Here is how I searched the 12 crystals that contain fluorine for one with a minimum direct gap of 7.563 eV, to within 0.200 eV. Each minimum direct gap was calculated separately with HSE06@PBE in GPAW. The geometries come from an earlier relaxation with PBEsol, not from these calculations.

The mean atomic mass was known beforehand for all candidates, and I have listed it in the table below.

| candidate | structure | mean atomic mass (u) |
|---|---|---|
| Pb2OF5 | C2/m | 65.67 |
| SnF2 | fluorite | 52.24 |
| Cs2PtF6 | P-3m1 | 63.88 |
| CaClF | P4/nmm | 31.51 |
| MgF2 | P4_2/mnm | 20.77 |
| Al2InF9 | P4/mmm | 28.31 |
| LiBiF6 | R-3 | 41.24 |
| YOF | R-3m | 41.30 |
| NaInGeF6 | F-43m | 36.05 |
| MgHF | half-Heusler | 14.77 |
| SnF2 | P2_12_12_1 | 52.24 |
| AgBiF4 | Cmmm | 65.47 |

In earlier results for crystals that contain fluorine, the ones with a higher mean atomic mass mostly have a smaller minimum direct gap, so I picked candidates with that in mind.

My first choice was LiBiF6, and its minimum direct gap turned out to be 5.084 eV. That is too low, so next I took a crystal with a lower mean atomic mass: MgF2, whose mean atomic mass is 20.77 u. It gave 9.342 eV. A straight line through the last two results puts the target at a mean atomic mass of about 29.32 u. Of the crystals left, Al2InF9 comes nearest, at 28.31 u, and it gave 7.500 eV. That matches 7.563 eV, so this crystal is the one the search was after.